# Picking a candidate from crystals that contain niobium with a given density

Out of 10 crystals that contain niobium, the goal is one with a density of 6.95 g/cm³, within 0.20 g/cm³. Candidates are calculated one after another with PBE in VASP. Here are the candidates with their mean atomic mass, which is known beforehand.

```
candidate	structure	mean atomic mass (u)
LuNbSi2O8	I-4m2	37.7
ZrHfNbCN2	P4/mmm	67.1
Nb2Mo4N3	C2/m	68.0
NbMoSi4	Cmme	50.2
ZrNb3Si4	Pmm2	60.3
Sc2TaNbN4	P-6m2	52.5
Mg4ScNbO8	I-4	25.9
Li2TaNbS6	Pmc2_1	48.0
BaSrHfNbO6	F-43m	59.2
ScNbSn2	Pmn2_1	93.8
```

A rule of thumb from earlier work on crystals that contain niobium: where the mean atomic mass is higher, the density is mostly higher. This guides the choice here.

The first candidate is Mg4ScNbO8, and its density comes out at 3.13 g/cm³. That is too low, so the next candidate should have a higher mean atomic mass: BaSrHfNbO6, with 59.2 u. It gives 6.99 g/cm³. The answer is BaSrHfNbO6, with 6.99 g/cm³, found after two runs.